Looking for a band gap of 2.79 eV within 0.10 eV among 12 crystals of space group Amm2, calculating one candidate at a time with rev-vdW-DF2 in Quantum ESPRESSO 7.5.

Below is the volume per atom per candidate, as found in earlier calculations.

\begin{tabular}{lr}
\hline
candidate & volume per atom (Å³) \\
\hline
B2PN & 12.29 \\
ScNbF8 & 12.13 \\
WMoSe6 & 24.57 \\
Sn2TeSe & 29.51 \\
GeSiC2 & 14.63 \\
InAuBrCl & 25.09 \\
SnPbSe2 & 27.76 \\
MgGe3O4 & 14.68 \\
SnPbSbF & 26.62 \\
GaBAsN & 16.72 \\
HgPbS2 & 24.75 \\
GaBN2 & 11.31 \\
\hline
\end{tabular}

Earlier results for crystals of space group Amm2 show that those with a larger volume per atom mostly have a smaller band gap, which helps pick the next candidate.

Run 1 is SnPbSe2, and the band gap comes out as 0.45 eV.

Below target. Next is MgGe3O4, with a smaller volume per atom (14.68 Å³). Result: 1.30 eV.

Too low, so we chose GaBN2, with a smaller volume per atom of 11.31 Å³. It gives 2.75 eV.

That settles it: this is the crystal we were looking for.